Calculations with PET-MAD-S 1.6 in UPET 0.3.1 are used to find which of 9 crystals of space group Imm2 has a Debye temperature of 320.2 K, within 20.0 K. They are made for one candidate at a time.

The following table gives, for each candidate, the mean nearest-neighbour distance obtained in earlier calculations.

| candidate | mean nearest-neighbour distance (Å) |
|---|---|
| Si3GeSn2 | 2.5015 |
| BaSrBi | 3.5114 |
| SiGe3Sn2 | 2.4879 |
| Si4GeC | 2.1680 |
| Al4GaP4N | 2.1899 |
| InAu2Sb3 | 2.7032 |
| AlGa3InAs5 | 2.4801 |
| BaGe6N8 | 1.8879 |
| In2BAsN2 | 1.8598 |

Among crystals of space group Imm2, a larger mean nearest-neighbour distance has mostly gone together with a lower Debye temperature in earlier results, and the search makes use of this.

First we calculate BaSrBi, which gives 165.9 K. Since the value is too low, the next candidate is InAu2Sb3, with a smaller mean nearest-neighbour distance of 2.7032 Å. Its result is 133.9 K. Contrary to the rule of thumb, InAu2Sb3 lies further from the target. Evidently the mean nearest-neighbour distance is not the whole story, and we continue. To bring the value up, we move to a smaller mean nearest-neighbour distance and take Si4GeC, at 2.1680 Å. The calculation gives 584.6 K. A straight line through the last two results puts the target at a mean nearest-neighbour distance of about 2.4820 Å. Of the remaining candidates, AlGa3InAs5 comes nearest, at 2.4801 Å, and it gives 310.5 K. With this, the crystal that matches the target of 320.2 K has been found.